Calculations with PBEsol in VASP are used to find the pressure at which TiSnPb2O6 (P4/mmm) has a density of 9.08 g/cm³. A deviation of up to 0.03 g/cm³ is accepted. A run can be set up at 0, 3, 6 and 12 GPa, but not at any other setting.

The first run, at 0 GPa, gives 8.77 g/cm³. The current result is too low, and pressure raises the density. The search therefore continues with 3 GPa, which gives 8.92 g/cm³.

A linear estimate from the last two runs points to about 6.2 GPa. The closest setting on offer is 6 GPa. It gives 9.06 g/cm³. This is within the tolerance. The search is complete.